For MgZn4S5 (R3m), the aim is an effective electron mass of 0.189 mₑ, within 0.003 mₑ. The question is what pressure gets there, and LDA calculations in VASP 6.6.1 answer it. Runs are possible at 0, 4, 8 and 16 GPa, and at no other settings.

A first calculation is made at 16 GPa. It returns 0.409 mₑ.

With the first run at a limit of the range and its value too high, the remaining candidates all lie on one side. Trying 4 GPa next gives 0.189 mₑ. That meets the target within the tolerance, so no further runs are needed.